## Selecting a crystal with a target maximum zone-centre phonon frequency without LO shift from crystals with the zinc-blende structure

Among 8 crystals with the zinc-blende structure, the search is for a crystal with a maximum zone-centre phonon frequency without LO shift of 683 cm⁻¹, within 10 cm⁻¹, and the candidates are taken one by one and calculated with RPBE using SIESTA. As a starting point, the table below collects the mean nearest-neighbour distance of each candidate, as obtained in earlier calculations.

```json
[
  {"candidate": "AlSb", "mean nearest-neighbour distance (Å)": 2.72},
  {"candidate": "GaBi", "mean nearest-neighbour distance (Å)": 2.85},
  {"candidate": "GaAs", "mean nearest-neighbour distance (Å)": 2.54},
  {"candidate": "AlP", "mean nearest-neighbour distance (Å)": 2.40},
  {"candidate": "CdS", "mean nearest-neighbour distance (Å)": 2.61},
  {"candidate": "BAs", "mean nearest-neighbour distance (Å)": 2.11},
  {"candidate": "CdTe", "mean nearest-neighbour distance (Å)": 2.93},
  {"candidate": "CdSe", "mean nearest-neighbour distance (Å)": 2.71}
]
```

For crystals with the zinc-blende structure, earlier results indicate that a larger mean nearest-neighbour distance mostly comes with a lower maximum zone-centre phonon frequency without LO shift. This relation is used to direct the search. For the first candidate, CdTe, the result is 127 cm⁻¹. The result lies below the target, so the next candidate should have a smaller mean nearest-neighbour distance. This is AlP, whose mean nearest-neighbour distance is 2.40 Å, and it yields 431 cm⁻¹. With the value too low, the next choice is BAs, which has a smaller mean nearest-neighbour distance of 2.11 Å and gives 681 cm⁻¹. This is accordingly the crystal that the search set out to find.